### Strain along [100] under uniaxial stress and the volume per atom of SiGe2SnO8 (Cmmm)

The strain along [100] under uniaxial stress required for SiGe2SnO8 (Cmmm) to have a volume per atom of 9.583 Å³, within a tolerance of 0.007 Å³, is found through a series of PBEsol calculations in VASP 6.6.1. Calculations are available only at the settings -1.5, -1, -0.5 and 0 %.

Starting at 0 %, the calculation returns 9.672 Å³. It is known that stretching a crystal usually gives it more volume. As the result so far is too high, the search moves to −0.5 %, where the value is 9.636 Å³. The last step did not go far enough, so −1 % follows, with a result of 9.600 Å³. The value moved toward the target without reaching it, and the search continues further at −1.5 %, which gives 9.564 Å³. Between the neighbouring settings −1.5 % and −1 % the result passes the target of 9.583 Å³, yet neither value is within the tolerance. The best available approximation is −1 %, which gives 9.600 Å³. Linear interpolation places the target at roughly −1.24 %.